## Search for a target band gap among crystals of 5 elements

The aim is to find, among 11 crystals of 5 elements, one with a band gap of 1.6 eV within 0.2 eV. Candidates are calculated one after the other with G0W0@PBE in VASP. The crystal structures were relaxed beforehand with PBEsol.

For all candidates, the mean atomic mass is known in advance:

```
candidate     structure  mean atomic mass (u)
ZrTiSi2N4O2          P1                 28.33
AlGa2InAsP3          Pm                 56.14
Al2GaInAs3P        Amm2                 61.78
KSrCO3F           P-6m2                 29.39
Al2GaInSbAs3         P1                 73.13
ScAlGaInN4           Pm                 39.06
SiGeSnPbO8           P2                 46.22
HfSiGeSnO8          I-4                 43.83
Cd2H2BrClO2        P3m1                 46.77
ScInSiGeO7           P1                 33.86
NaSrLiGeS4          I-4                 39.80
```

Among crystals of 5 elements, a higher mean atomic mass has mostly gone with a smaller band gap in earlier results, and the search uses this as a guide. Starting with HfSiGeSnO8, the result is 4.5 eV. The result exceeds the target. The next candidate therefore has a higher mean atomic mass: Al2GaInAs3P (61.78 u), which gives 1.3 eV. A straight line through the last two results puts the target at a mean atomic mass of about 60.10 u. Of the remaining candidates, AlGa2InAsP3 comes nearest (56.14 u) and gives 1.7 eV. With a result inside the tolerance, this is the crystal sought, found after three runs.